Searching films with (110) faces for a chosen electron affinity

The task is to find, among 10 films with (110) faces, a crystal whose electron affinity is 0.978 eV, to within 0.100 eV. Each candidate is calculated in turn with rSCAN in GPAW. These calculations start from structures that had been relaxed with PBEsol, not with the method used for the values themselves.

The table below lists the band gap of each candidate, taken from earlier calculations.

```
candidate     crystal structure              film  band gap (eV)
LiCl(110)             rock salt            16.1 Å          5.844
GeS2(110)                 I-42d             9.8 Å          2.263
GaP(110)            zinc blende             3.9 Å          2.125
AlP(110)            zinc blende             7.7 Å          1.720
Ge(110)                    Ia-3   7.4 Å, H-capped          0.774
CdTe(110)           zinc blende            11.4 Å          1.720
Na2Te(110)         antifluorite            10.2 Å          2.555
GaCuSe2(110)              I-42d             4.0 Å          2.108
SiGe(110)           zinc blende  13.7 Å, H-capped          1.140
LiH(110)              rock salt             7.0 Å          3.368
```

Earlier results for films with (110) faces show that those with a larger band gap mostly have a smaller electron affinity, and this guides the choice of candidates. The search starts with SiGe(110), which gives 3.495 eV. This is above the target. A larger band gap should help. LiH(110) has a band gap of 3.368 eV, and its result is 1.025 eV. This crystal therefore meets the target, and the search stops after two runs.